MgZnO2 (P-6m2): mean nearest-neighbour distance as a function of strain along [0001] under uniaxial stress

The question is at which strain along [0001] under uniaxial stress the mean nearest-neighbour distance of MgZnO2 (P-6m2) reaches 2.000 Å, within 0.001 Å. Calculations with r2SCAN in VASP answer it. Only the settings -0.8, 0, +0.8 and +1.6 % are available for runs.

A first calculation at -0.8 % yields 2.009 Å. The first setting tried was the outermost one available. The value it produced was too high. Only one direction is left open. The next run uses 0 % and returns 2.004 Å. The last two runs define a straight line. It meets the target at about +0.64 %. At +0.8 %, the nearest setting, the value is 2.000 Å. This is close enough to the target. No further runs are needed.